Among 12 crystals that contain carbon, which one reaches a mean nearest-neighbour distance of 2.2380 Å, within 0.0200 Å? Candidates are calculated one by one with PET-OMat-S in UPET. Below is the mean atomic mass of each candidate, which is known in advance.

\begin{tabular}{lrr}
\hline
candidate & structure & mean atomic mass (u) \\
\hline
Ta2WCN2 & Amm2 & 98 \\
Al5Ga5C6N2 & P3m1 & 32 \\
HfNb2C3 & Immm & 67 \\
Li4P3C2N & Amm2 & 16 \\
Zr2SnC & P6\_3/mmc & 78 \\
GePb3C2 & P6\_3mc & 120 \\
Ti3TaNb2C6 & P2/m & 49 \\
NbWMoC3 & P-6m2 & 68 \\
ZnBC & P-6m2 & 29 \\
ZrHfC2 & Fd-3m & 73 \\
Nb4C5 & I4/m & 48 \\
TiAlWC & P-3m1 & 68 \\
\hline
\end{tabular}

For crystals that contain carbon, earlier results suggest that a higher mean atomic mass usually comes with a larger mean nearest-neighbour distance, so the choice follows that trend.

Starting with GePb3C2, the result is 2.4087 Å. That is too high, so a crystal with a lower mean atomic mass comes next: Ta2WCN2, whose mean atomic mass is 98 u. It gives 2.2256 Å. This crystal matches 2.2380 Å within tolerance, which ends the search.